We are looking for a crystal among 11 films with (010) faces whose band gap is 0.75 eV, give or take 0.10 eV. Each candidate is calculated separately with PBEsol in VASP 6.6.1. Earlier calculations give the mean nearest-neighbour distance for each of the candidates, as listed below.

| candidate | crystal structure | film | mean nearest-neighbour distance (Å) |
|---|---|---|---|
| ZrTiPb2O6(010) | Amm2 | 12.0 Å | 2.0329 |
| Al3GaSb3P(010) | Cm | 8.5 Å | 2.5050 |
| Rb4PdPtC4(010) | C2/m | 8.0 Å | 2.0771 |
| TiAl3NiPt(010) | Amm2 | 7.8 Å | 2.5822 |
| PtGe(010) | Pnma | 5.6 Å | 2.4589 |
| Pt6Te5S(010) | Cm | 17.5 Å | 2.4819 |
| ZrHfO4(010) | P2_1/m | 7.1 Å | 2.0063 |
| HfTiC(010) | Cmmm | 3.8 Å | 2.1387 |
| NbW(010) | Cmme | 9.1 Å | 2.7203 |
| Na2LiN3O6(010) | Imm2 | 15.4 Å | 1.5307 |
| SiGeO4(010) | Pc | 14.2 Å | 1.6464 |

Among films with (010) faces, a larger mean nearest-neighbour distance mostly goes with a smaller band gap, according to earlier results. That helps us decide which candidate to try.

Our first candidate, HfTiC(010), gives a band gap of 0.00 eV. Too low. We pick ZrTiPb2O6(010), whose mean nearest-neighbour distance is smaller at 2.0329 Å, and obtain 2.36 eV. Fitting a straight line to the last two results gives a mean nearest-neighbour distance of about 2.1051 Å. The best match left is Rb4PdPtC4(010) (2.0771 Å), which comes out at 0.77 eV. With this result, the crystal we were after has been found.